**Finding the shear strain between [100] and [001] that gives TiRh (P4/mmm) the wanted mean nearest-neighbour distance**

This section looks for the shear strain between [100] and [001] that brings the mean nearest-neighbour distance of TiRh (P4/mmm) to 2.6480 Å within 0.0020 Å. Each run is an r2SCAN calculation in VASP 6.6.1. The available settings are 0, +1.5, +3 and +4.5 %. Nothing in between can be computed.

The first setting is 0 %, which gives 2.6887 Å. The first run used the setting at one end of the range, and its result was already too high. That leaves only the settings on one side, so the next run uses +3 %, which gives 2.6608 Å. Drawing a straight line through the last two results, the target lies near +4.4 %. The nearest available setting, +4.5 %, gives 2.6470 Å. This value is close enough to the target, and we stop after three runs.

To keep track of what was done, the runs are summarised here in the order they were made.

| strain (%) | mean nearest-neighbour distance (Å) |
|---|---|
| 0 | 2.6887 |
| 3 | 2.6608 |
| 4.5 | 2.6470 |